Adjusting biaxial strain in the (0001) plane to reach a target density in GaIn3Te2Se2 (P3m1)

The aim is to find the biaxial strain in the (0001) plane at which the density of GaIn3Te2Se2 (P3m1) reaches 5.65 g/cm³, within 0.01 g/cm³, using PBE+D3(BJ) calculations in VASP. For now, the runs are limited to the settings -1.6, -0.8, 0, +0.8 and +1.6 %.

At 0 %, the first result is 5.59 g/cm³. At present the value is too low. Physics tells us that stretching a crystal usually lowers its density, so -1.6 % comes next. Its result is 5.70 g/cm³. Using a straight line through the two latest results gives about -0.87 %, and the run at -0.8 %, the nearest setting, gives 5.65 g/cm³. With this result inside the tolerance, no further runs are needed.